**Locating the target entropy at 298 K in a screen of crystals of space group R-3m**

The task is to find, among 9 crystals of space group R-3m, one with an entropy at 298 K of 12.3 J/(K·mol of atoms) within 1.0 J/(K·mol of atoms). The entropy at 298 K is calculated with PET-OMAD-S in UPET 0.3.1, candidate by candidate.

Known mean nearest-neighbour distance of the candidates, from earlier calculations:

| candidate | mean nearest-neighbour distance (Å) |
|---|---|
| Bi4Te3 | 3.10 |
| YMg2B6 | 2.06 |
| Sr2BrN | 2.76 |
| RbLaS2 | 3.01 |
| Sc2ZrB6 | 2.04 |
| Ti2TaB6 | 1.96 |
| Ba2BrN | 2.94 |
| CdSnSe2 | 2.87 |
| Ca2BrN | 2.59 |

The choice is guided by earlier results for crystals of space group R-3m: there, a larger mean nearest-neighbour distance mostly means a higher entropy at 298 K.

1. The first calculation, for Sr2BrN, gives 36.0 J/(K·mol of atoms).
2. The result is above the target, so the next candidate has a smaller mean nearest-neighbour distance. YMg2B6, at 2.06 Å, gives 13.0 J/(K·mol of atoms).

This is the crystal that was looked for, and the search ends.